Which crystal, of 11 crystals that contain gallium, reaches an effective electron mass of 0.174 mₑ, within 0.020 mₑ? Candidates are calculated singly with GLLB-SC in GPAW. Before these calculations, each structure was relaxed with PBEsol. Earlier calculations give the band gap of each candidate:

\begin{tabular}{lr}
\hline
candidate & band gap (eV) \\
\hline
Ga3SbAsP (Imm2) & 0.7 \\
CsGaSe3 (P2\_1/c) & 3.2 \\
AlGaIn2N4 (Cm) & 1.4 \\
GaP (zinc blende) & 2.5 \\
GaB2PN2 (P3m1) & 1.1 \\
GaF3 (R-3c) & 9.0 \\
Ga2AsP (P3m1) & 1.6 \\
Al4GaInAs6 (P3m1) & 1.3 \\
Al3GaP4 (P-43m) & 2.8 \\
YGa4InN6 (P3m1) & 1.7 \\
Zn2GaInO5 (P6\_3/mmc) & 3.1 \\
\hline
\end{tabular}

Earlier results for crystals that contain gallium suggest that a larger band gap usually comes with a larger effective electron mass. The search uses this.

1. The search starts with AlGaIn2N4, which gives 0.139 mₑ.
2. Too low. Next comes YGa4InN6, with a larger band gap of 1.7 eV. Result: 0.181 mₑ.

This crystal meets the target of 0.174 mₑ, and the search ends after two runs.